# Matching of a target volume per atom within a set of crystals of space group P4/mmm

Which of 12 crystals of space group P4/mmm has a volume per atom of 16.1 Å³, to within 0.6 Å³, is determined by calculating one candidate after another with PBE in the unnamed code. The following table gives the known mean atomic mass of each candidate.

| candidate | mean atomic mass (u) |
|---|---|
| Si2P | 29 |
| PdWSi5 | 62 |
| In3As | 105 |
| Be2Pd | 41 |
| Cu5Sn | 73 |
| SbTeS | 94 |
| Zr2TaGe2 | 102 |
| In2Te2S | 103 |
| AlIn2N3 | 50 |
| Ti2Al5Ni3 | 41 |
| TiMoGe4 | 72 |
| LaRu2OsSi2 | 98 |

Among crystals of space group P4/mmm, earlier results indicate that the volume per atom is mostly larger where the mean atomic mass is higher. This trend was used in selecting candidates.

The first candidate is AlIn2N3, for which a volume per atom of 14.5 Å³ is obtained. This result is too low, so a crystal with a higher mean atomic mass is taken next: PdWSi5, with a mean atomic mass of 62 u. It gives 15.0 Å³. From a linear estimate, a mean atomic mass of about 88 u is expected to give the target. The calculation is therefore performed for SbTeS (94 u), the closest remaining candidate, giving 29.8 Å³. A linear estimate from the two most recent results points to a mean atomic mass of about 64 u. The nearest remaining candidate is TiMoGe4, with 72 u, for which 15.8 Å³ is obtained. As this value lies within the tolerance of the target, the search among the crystals was concluded with this candidate.